Target: a Debye temperature of 141.07 K, within 4.00 K, among 8 crystals that contain selenium. Each candidate is calculated in turn with SevenNet-l3i5+D3(BJ) in SevenNet. The candidates, with their known mean atomic mass:

```json
[
  {"candidate": "Mg4TeSe3", "structure": "Cm", "mean atomic mass (u)": 58},
  {"candidate": "Cd3Hg3Se5S", "structure": "P3m1", "mean atomic mass (u)": 114},
  {"candidate": "Mg5Zn3TeSeS6", "structure": "Cm", "mean atomic mass (u)": 45},
  {"candidate": "ZnCd3Te2Se2", "structure": "P3m1", "mean atomic mass (u)": 102},
  {"candidate": "Ba2HfTiSe6", "structure": "Fm-3m", "mean atomic mass (u)": 97},
  {"candidate": "HfTi3Se8", "structure": "P1", "mean atomic mass (u)": 79},
  {"candidate": "Mg3Cd3Se5S", "structure": "P3m1", "mean atomic mass (u)": 70},
  {"candidate": "Mg3Zn2CdSe3S3", "structure": "P31m", "mean atomic mass (u)": 54}
]
```

The choice is guided by earlier results for crystals that contain selenium: where the mean atomic mass is higher, the Debye temperature is mostly lower.

We start with HfTi3Se8, which gives 249.55 K.

Too high, so we move to a higher mean atomic mass: ZnCd3Te2Se2, with 102 u, gives 159.04 K.

The last two results, joined by a straight line, point to a mean atomic mass of about 107 u. The nearest candidate left is Cd3Hg3Se5S (114 u), which gives 142.66 K.

This crystal satisfies the target within tolerance and is the one sought.